# Finding the shear strain between [001] and [010] at which SiGe (Ama2) reaches a target band gap

At which shear strain between [001] and [010] does the band gap of SiGe (Ama2) reach 1.405 eV, within 0.020 eV? This question is answered by calculations with PBE0 in VASP. The geometries entering these calculations come from an earlier relaxation with PBE. Each run must use one of the following settings: 0, +1.5, +3 and +4.5 %.

At 0 %, the calculation yields 1.720 eV.

An initial value above the target, obtained at the limit of the range, left settings on only one side to try. Next was +3 %: 1.571 eV.

The value moved toward the target without reaching it. Continuing in the same direction, +4.5 % gives 1.417 eV.

This agrees with the target of 1.405 eV within the tolerance, which concludes the search after three runs.